Search over pressure for a specified volume per atom of P3N5 (Imm2)

This entry records a search for the pressure at which P3N5 (Imm2) has a volume per atom of 9.31 Å³, to within 0.03 Å³. All runs use PET-OMat-S in UPET 0.3.1. The accessible settings are limited to 0, 2, 4 and 6 GPa, and the answer is therefore confined to these values.

A first calculation was made at 0 GPa. It gave 9.68 Å³.
It is known that pressure lowers the volume per atom. As the present value is too high, the search moved to 2 GPa, which gave 9.48 Å³.
According to a linear estimate based on the last two runs, the target lies at about 3.7 GPa. The nearest possible setting is 4 GPa, and it gave 9.33 Å³.
The target is thus met within the tolerance, and the search concludes.